Selection among crystals of space group R3 by effective hole mass

Among 8 crystals of space group R3, a crystal is sought whose effective hole mass is 0.7 mₑ ± 0.1 mₑ. Candidates are calculated one by one with PBE+D3 in CP2K. Known band gap of the candidates (earlier calculations):

```
candidate       band gap (eV)
AlGa3O6                  3.00
SnPbBr6                  1.36
MgZnSn2O6                1.66
AlGa2InS6                0.76
ZnCdSn2O6                0.95
SnPbCl6                  2.32
Ba3CaMg2B3O9F3           3.97
Ba3Mg2CdB3O9F3           3.52
```

For crystals of space group R3, earlier results indicate that the effective hole mass is mostly larger where the band gap is larger. The search uses this as a guide.

Run 1: Ba3CaMg2B3O9F3, 4.7 mₑ.

The result exceeds the target. The next candidate has a smaller band gap: AlGa2InS6 (0.76 eV), giving 0.7 mₑ.

This is the crystal sought. The search is complete after two runs.